## Share of Sn replaced by Pb needed for a chosen mean nearest-neighbour distance in Si4Ge3Sn3 (Cm)

This entry tracks a search for the share of Sn replaced by Pb that brings the mean nearest-neighbour distance of Si4Ge3Sn3 (Cm) to 2.5081 Å, within 0.0020 Å, using PBE calculations in VASP 6.6.1. Calculations are available only at the following settings: 0, 33.3, 50, 83.3 and 100 %.

A first calculation at 100 % yields 2.5450 Å. The first run sat at one end of the available settings and its value came out too high. That leaves only the settings on one side, so the next run uses 83.3 %, which gives 2.5344 Å. Still short of the target, though in the right direction. A run further along, at 50 %, yields 2.5218 Å. From the last two runs, a linear estimate places the target at about 14 %. At 0 %, the closest available setting, the result is 2.5088 Å. That is close enough to the target of 2.5081 Å, and the search ends.

The following table gathers the runs described above, listed in the sequence in which they were made.

| share replaced (%) | mean nearest-neighbour distance (Å) |
|---|---|
| 100 | 2.5450 |
| 83.3 | 2.5344 |
| 50 | 2.5218 |
| 0 | 2.5088 |